Locating the target band gap in a screen of crystals that contain chlorine

This report tracks a search among 10 crystals that contain chlorine for a band gap of 6.9 eV within 0.2 eV, using HSE06 in VASP, one candidate per run. The structures used here had been relaxed with PBEsol.

The mean atomic mass of each candidate is already known:

\begin{tabular}{lr}
\hline
candidate & mean atomic mass (u) \\
\hline
Hg2PCl (P3m1) & 116.9 \\
Na2ClF (P4/mmm) & 25.1 \\
Cs2AgBiCl6 (P4/mmm) & 79.5 \\
Cs2LiScCl6 (R-3m) & 53.0 \\
Cs2LiInCl6 (R-3m) & 60.0 \\
Rb2SnBr4Cl2 (I4/mmm) & 75.6 \\
Cs2LiAgCl4 (P4mm) & 65.3 \\
Cs2KGaCl6 (F-43m) & 58.7 \\
MgCl2 (Pnnm) & 31.7 \\
Ag2SnBr4Cl2 (I4/mmm) & 80.6 \\
\hline
\end{tabular}

The choice is guided by earlier results for crystals that contain chlorine: there, a higher mean atomic mass mostly means a smaller band gap.

We start with Cs2KGaCl6. Its band gap comes out as 5.3 eV. Below target. The next candidate, MgCl2, has a lower mean atomic mass of 31.7 u and gives 6.4 eV. The result is below the target, so the next candidate has a lower mean atomic mass. Na2ClF, at 25.1 u, gives 7.0 eV. With the target, 6.9 eV, met, this is the crystal sought. The search ends after three runs.